Among 13 crystals of three elements, one with a density of 2.595 g/cm³, within 0.200 g/cm³, is to be found. Candidates are calculated one by one with MACE-MPA-0+D3(BJ) in MACE.

The table below lists the candidates with their mean atomic mass, which is already known.

```
candidate,structure,mean atomic mass (u)
MgSiO3,Pnma,20.1
BiSb3Te6,Pm,134.0
ScAl5N6,R32,22.0
Li2SnO3,Cmc2_1,30.1
MgZnO2,Pmc2_1,30.4
BiSbO4,Cmmm,65.8
AlInP2,F-43m,50.9
SI2O6,C2/c,42.4
TaNbO5,Pmn2_1,50.6
Al4InN5,R-3m,29.3
NaNbCl6,P2_1/c,41.1
In4P3N,R3m,70.8
Li8GeO6,P6_3cm,14.9
```

Earlier calculations on crystals of three elements show that the density mostly increases with the mean atomic mass. This rule, which we apply only to crystals of three elements, guides the choice.

Our first choice is In4P3N, which gives 5.083 g/cm³. The result is above the target. The next candidate should have a lower mean atomic mass, so we take MgSiO3 (20.1 u) and obtain 4.033 g/cm³. This is too high, so we turn to a crystal with a lower mean atomic mass: Li8GeO6, with 14.9 u. It gives 2.659 g/cm³. The result fits the target of 2.595 g/cm³, so this is the crystal we wanted. In all, the search took three runs.